Which of these 10 crystals of space group P3m1 that contain sulfur reaches a minimum direct gap of 2.7 eV (within 0.1 eV)? We check one candidate after another with SCAN calculations in VASP 6.6.1. We relaxed the structures with PBEsol first and then ran the calculations on them. Known mean atomic mass of the candidates:

```
candidate,mean atomic mass (u)
Sn4TeSe4S3,85
Al2CS,25
MgCdS2,50
Na3LiS4,26
Pb2SeS,131
Mg6SeS5,32
Cd5PbS6,80
LaYS3,65
Mg2TeS,52
Zn5PbS6,61
```

In earlier results for crystals of space group P3m1 that contain sulfur, the crystals with a smaller minimum direct gap were mostly the ones with a higher mean atomic mass, so we use the mean atomic mass to guide the search.

The first candidate, LaYS3, gives 2.5 eV.

The result is below the target, so we move to a lower mean atomic mass and try Mg2TeS, at 52 u. It gives 2.1 eV.

The result for Mg2TeS went the wrong way, so the mean atomic mass alone does not decide it. We continue with the search. To bring the value up, we choose a crystal with a lower mean atomic mass, namely Na3LiS4 (26 u). The result is 1.6 eV.

Na3LiS4 does not follow the rule of thumb: its result moved away from the target. So the mean atomic mass is not everything, and we continue. Since that falls short, we go for a lower mean atomic mass. Al2CS, with a mean atomic mass of 25 u, gives 2.7 eV.

This crystal meets the target of 2.7 eV within the tolerance, and the search ends.